Here we search among 11 crystals that contain bromine for a band gap of 4.69 eV. A result within 0.20 eV counts as a match. We calculate the candidates one after another with PBEsol in Quantum ESPRESSO 7.5. Here are the candidates together with their formation energies, taken from earlier calculations.

```
candidate             structure  formation energy (eV/atom)
Ni2BrN                     P3m1                       0.171
Cs4LiFeBr8               P4/mmm                      -1.416
GaAuBrN                     R3m                       0.154
KPbBr3         cubic perovskite                      -1.289
Zn2Hg2Sb2BrCl              P3m1                      -0.209
Cs2Pb2I3Br3                Pmm2                      -1.287
BaCaBr2F2                   R3m                      -3.010
CsBrF                    I4/mmm                      -1.939
K4BrF3                    Pm-3m                      -2.344
Na4IBr3                   Pm-3m                      -1.599
Ca6As3BrCl2                P31m                      -1.632
```

Earlier calculations on crystals that contain bromine show a trend that guides our choice: crystals of this kind with a higher formation energy mostly have a smaller band gap. Our first choice is Cs2Pb2I3Br3, and the calculation gives 1.37 eV. Since the value is too low, a crystal with a lower formation energy is chosen next. This is BaCaBr2F2, with -3.010 eV/atom, and it gives 4.68 eV. We can stop here: this crystal meets the target of 4.69 eV.